Mean nearest-neighbour distance of SrTiO3 (cubic perovskite) as a function of biaxial strain in the (001) plane

At which biaxial strain in the (001) plane does the mean nearest-neighbour distance of SrTiO3 (cubic perovskite) reach 2.1416 Å, within 0.0010 Å? We answer this with PBE calculations in CP2K. The accessible settings are restricted to -1, 0, +1 and +2 %.

We begin at 0 % and obtain 2.1377 Å. The value is too low. Since stretching a crystal usually moves its atoms apart, the next setting is +1 %, which gives 2.1419 Å. With 2.1419 Å, the run at +1 % meets the target. The search took two runs.